Screening of films that contain nickel for a target maximum atomic spin moment

This section searches 15 films that contain nickel for one with a maximum atomic spin moment of 0.9 μB to within 0.1 μB, calculating the maximum atomic spin moment of each candidate in turn with PBE in SIESTA 5.4.2.

Values of the density of states near the Fermi level from earlier calculations are given for each candidate in the table below.

```
candidate,crystal structure,film,DOS within 0.2 eV of the Fermi level (states/eV per atom)
Ni4Pd(10-11),R-3m,8.9 Å,1.658
NiPt(110),P4/mmm,5.8 Å,1.637
Fe2Co3Ni3(111),–,"8 Å, Co at the surface",0.968
CoNiCuIr(110),Pmm2,8.5 Å,1.230
Fe2NiO3(001),I4/mmm,19.5 Å,0.636
MnGaNi2(100),I4/mmm,7.6 Å,0.703
FeNi6Pt(111),–,"8 Å, Fe at the surface",1.376
Fe2Ni3(110),I4/mmm,7.1 Å,1.099
CoNiPd(11-20),P3m1,3.9 Å,1.447
FeNi2(100),I4/mmm,3.8 Å,1.213
Mn2Fe5Ni7(001),–,"9 Å, Mn at the surface",1.002
MnNi6Pt(111),–,"8 Å, Mn at the surface",1.272
AlNi6Pt(111),–,"8 Å, Al at the surface",1.451
NiCu(11-20),R-3m,8.8 Å,1.089
MnNi2Si(110),Heusler,4.0 Å,0.606
```

In earlier results for films that contain nickel, density of states near the Fermi level and maximum atomic spin moment mostly move in opposite directions, with a higher density of states near the Fermi level corresponding to a smaller maximum atomic spin moment. Candidates are chosen accordingly.

First, MnNi6Pt(111) is calculated, giving 3.9 μB. The value is above the target. The next candidate, NiPt(110), has a higher density of states near the Fermi level (1.637 states/eV per atom) and gives 0.9 μB. With a deviation from 0.9 μB inside the tolerance, this crystal is the one sought.